We want the density of HfNb3O8 (Pmmm) to equal 6.786 g/cm³, within 0.004 g/cm³. The setting we vary is the strain along [100] under uniaxial stress. Each run is a PBEsol calculation in VASP. Keep in mind that only a few settings are available. They are -2, -1, 0, +1 and +2 %.

We begin at 0 %. The first run gives 6.822 g/cm³.

The current value is too high. Here the physics helps, since stretching a crystal usually lowers its density. The next setting is therefore +2 %. It gives 6.783 g/cm³.

This result is within the tolerance. No more runs are needed.

The runs also allow an interpolation. It puts the setting for exactly 6.786 g/cm³ at about +1.85 %.